**Search over biaxial strain in the (001) plane for a specified band gap of Sr3HfSnO7 (I4mm)**

We require the biaxial strain in the (001) plane that brings the band gap of Sr3HfSnO7 (I4mm) to 2.889 eV (tolerance 0.010 eV). Runs were made with VASP at the PBEsol level. The settings that can be calculated are 0, +0.75, +1.5 and +2.25 %. Values in between cannot be run.

The first run, at 0 %, gives 3.050 eV. Because the first setting was at the edge of the range and its value was too high, the remaining settings all lie in one direction. +1.5 % follows and returns 2.894 eV. That lies within tolerance, and no further runs are needed.